The question considered here is which pressure brings the elastic constant C12 of Pt2Si (I4/mmm) to 252.0 GPa, to within 2.0 GPa. It is answered by calculations in VASP with PBEsol. Runs were possible at 0, 2.5, 5 and 7.5 GPa only, and the discussion below is confined to these settings.

At 5 GPa, the initial calculation yields a value of 240.1 GPa.

The value lies below the target. To establish the direction of the dependence, the calculation is repeated at 2.5 GPa, where the result is 229.3 GPa.

The straight line defined by the last two results crosses the target at roughly 7.8 GPa. The run at 7.5 GPa, the nearest setting, gives 251.0 GPa.

The deviation from the target is within the tolerance. The search is accordingly complete after three runs.

For reference, the following table lists every run in the sequence in which it was performed.

| pressure (GPa) | C12 (GPa) |
|---|---|
| 5 | 240.1 |
| 2.5 | 229.3 |
| 7.5 | 251.0 |